### Determination of the biaxial strain in the (110) plane that yields a prescribed Fermi velocity in ZrN (rock salt)

The aim is a Fermi velocity of 9.489 ×10⁵ m/s for ZrN (rock salt), with a tolerance of 0.030 ×10⁵ m/s. The required biaxial strain in the (110) plane is located by a series of vdW-DF calculations in SIESTA 5.4.2. The settings considered here are restricted to 0, +1.5, +3 and +4.5 %.

Starting at 0 %, the calculation gives 9.792 ×10⁵ m/s.

The first calculation used the setting at one end of the range and gave a value above the target. The search was accordingly restricted to the remaining side, where +1.5 % yielded 9.496 ×10⁵ m/s.

The result is therefore sufficiently close to the target of 9.489 ×10⁵ m/s, and no further runs were needed.